### A target minimum optical phonon frequency among crystals of space group Pmm2

Question: which of 12 crystals of space group Pmm2 has a minimum optical phonon frequency of 23.54 cm⁻¹, within 2.00 cm⁻¹? The minimum optical phonon frequency is calculated with SevenNet-0 in SevenNet, one candidate at a time. From earlier calculations, the candidates have the following bulk moduli:

```
candidate	bulk modulus (GPa)
RuW2MoC4	263
Al6Ni3Rh2Ru	170
AlGa2InSb4	41
Fe2CoNi	153
Ca2TiNbO6	128
FeCoNi2	148
BaHf2SnO6	131
Mg3Cd3SeS5	69
BaHf2PbO6	146
Zn11Cd	66
Al3BSb2As2	67
PtRhMo2	264
```

The choice is guided by earlier results for crystals of space group Pmm2: a higher bulk modulus has mostly come with a higher minimum optical phonon frequency. First up is BaHf2SnO6, at 47.59 cm⁻¹. This is too high. The next candidate should have a lower bulk modulus. Zn11Cd, at 66 GPa, gives 23.17 cm⁻¹. This crystal fits the target, so the search stops here.